Using UPET 0.3.1 with PET-MAD-S 1.6, we go through 10 crystals that contain gallium, one at a time, to find a volume per atom of 13.822 Å³ within 0.600 Å³.

Below, each candidate is listed with its mean atomic mass, which we already know.

| candidate | structure | mean atomic mass (u) |
|---|---|---|
| Al4Ga2In2As5N3 | Pm | 55.85 |
| Ga2In4As3P3 | Cm | 76.37 |
| Ga2In2BiSbP2 | P3m1 | 95.22 |
| Ga4As3P | Amm2 | 66.83 |
| Sc2Ga3InN6 | Amm2 | 41.50 |
| Al3Ga4P7 | R3m | 41.19 |
| Ga6Sb3AsP2 | Pm | 76.71 |
| Ga2B3As2N3 | Cm | 36.37 |
| GaIn3N4 | Pm | 58.78 |
| GaB3P4 | Cm | 28.26 |

We let earlier results for crystals that contain gallium guide the choice. In those, the ones with a higher mean atomic mass mostly have a larger volume per atom. Our first calculation is for Al3Ga4P7, and it gives a volume per atom of 20.352 Å³. With the result above the target, the next choice is GaB3P4, which has a lower mean atomic mass of 28.26 u. Its result is 13.521 Å³. That meets the target of 13.822 Å³, and this crystal is the one we were after.